For CaCdHg6S8 (P-42m), the lattice parameter c depends on the pressure. The search seeks a lattice parameter c of 12.021 Å, within 0.030 Å. The calculations use VASP with PBE. Runs can be made at 0, 2, 4 and 8 GPa only.

At 0 GPa, the first result is 12.072 Å.

The last result was too high. In general, pressure usually shortens the lattice parameters. This led to 2 GPa as the next setting, with a result of 11.926 Å.

The search ended without a suitable setting. The settings 0 GPa and 2 GPa are neighbours, and the target lies between their results. Neither result is within the tolerance. The closest is 0 GPa, with 12.072 Å. Linear interpolation places the target of 12.021 Å at about 0.7 GPa.